Search among crystals that contain lithium for a crystal with a set density

Among 10 crystals that contain lithium, a crystal with a density of 2.53 g/cm³, within 0.10 g/cm³, is sought. Candidates are calculated one after the other with PBE in the unnamed code. Known values of the mean atomic mass are available for every candidate, as listed here.

\begin{tabular}{lrr}
\hline
candidate & structure & mean atomic mass (u) \\
\hline
Li4Co3RuO8 & R-3m & 27 \\
Sr3LiSbO6 & R-3c & 44 \\
LiAgH2 & Pmn2\_1 & 29 \\
LiF & rock salt & 13 \\
LiNO3 & R-3c & 14 \\
Na2LiCu3Cl6 & P31m & 38 \\
Li2ZrTeO6 & R3 & 33 \\
Li2TaVO6 & R-3 & 34 \\
SrLi2PbN2 & Fmmm & 56 \\
LiNbH3O & P-1 & 20 \\
\hline
\end{tabular}

For crystals that contain lithium, it is known from earlier results that a higher mean atomic mass mostly goes with a higher density. Candidates are chosen with this in mind.

A first calculation was made for Na2LiCu3Cl6, giving 2.76 g/cm³. That is too high, so the next candidate should have a lower mean atomic mass: Li2TaVO6, with a mean atomic mass of 34 u. It gives 5.62 g/cm³. The result for Li2TaVO6 moved away from the target, against the rule of thumb, so the mean atomic mass is evidently not all that counts. The search was continued. Since the result was too high, LiF was chosen next for its lower mean atomic mass of 13 u. A value of 2.56 g/cm³ was obtained. This crystal is therefore taken to be the one sought, and the search is concluded after three runs.